At what pressure does the density of Ni2Ir2SiGe3 (Pm) reach 11.985 g/cm³, within 0.040 g/cm³? We answer this with calculations using PBEsol in VASP. Only the following settings are available for runs: 0, 4, 8, 12 and 16 GPa.

The first run, at 0 GPa, gives 11.112 g/cm³. Because pressure raises the density, a result that is too low points toward 4 GPa. Running at 4 GPa, we obtain 11.353 g/cm³. From a straight line through the last two points we estimate 14.5 GPa. The closest setting available is 16 GPa, giving 11.985 g/cm³. The value falls within the tolerance, so no further runs are needed. In all, the search took three runs.

The following table gathers each run mentioned above, arranged in the order in which it was made.

```
pressure (GPa)  density (g/cm³)
0                        11.112
4                        11.353
16                       11.985
```